This section looks for the pressure at which Nb (bcc) has a density of states near the Fermi level of 1.370 states/eV per atom. A deviation of 0.004 states/eV per atom is allowed. The calculations use r2SCAN in the unnamed code. Runs are possible only at the following settings: 0, 3, 6 and 12 GPa.

A first run is made at 0 GPa. It gives 1.454 states/eV per atom. A value above the target at the end of the range leaves only one direction open. The run with 6 GPa comes next and gives 1.409 states/eV per atom. A linear estimate from the last two runs puts the target near 11.2 GPa. The closest setting I can use is 12 GPa. The result there is 1.369 states/eV per atom. The target of 1.370 states/eV per atom is met within the tolerance. The search took three runs.

All runs are collected in the following table. They appear in the order in which they were done.

| pressure (GPa) | DOS within 0.2 eV of the Fermi level (states/eV per atom) |
|---|---|
| 0 | 1.454 |
| 6 | 1.409 |
| 12 | 1.369 |